## Finding the share of Ge replaced by Si at which TiCo6Ge6 (P6/mmm) reaches a target lattice parameter c

For TiCo6Ge6 (P6/mmm), I determine with PBEsol calculations in Quantum ESPRESSO the share of Ge replaced by Si at which the lattice parameter c comes to 7.619 Å within 0.010 Å. The settings available to me were 0, 33.3, 50, 83.3 and 100 %, and I have no results in between.

My first run, at 100 %, gives 7.398 Å. My first result, obtained at one limit of the settings, was below the target. With only one direction left to explore, I ran 50 % next and obtained 7.512 Å. A straight line through the last two runs reaches the target at about 3 %. The nearest available setting is 0 %, which gives 7.620 Å. I reach the target at 0 % with 7.620 Å, after three runs in total.